The target is a density of 5.89 g/cm³ for HfTi3O8 (Cmmm), within 0.01 g/cm³, and the setting to find is the biaxial strain in the (010) plane. The runs used PBEsol in VASP 6.6.1. The setup allows runs at -1.5, -0.75, 0, +0.75 and +1.5 % and at no other settings.

At 0 %, the first run gives 5.74 g/cm³.

The value so far is too low. Since stretching a crystal usually lowers its density, the next run was −0.75 %, which gave 5.82 g/cm³.

Drawing a straight line through the last two results puts the target near −1.41 %. I ran the nearest setting, −1.5 %, and got 5.89 g/cm³.

This lies within the tolerance of the target, which ends the search.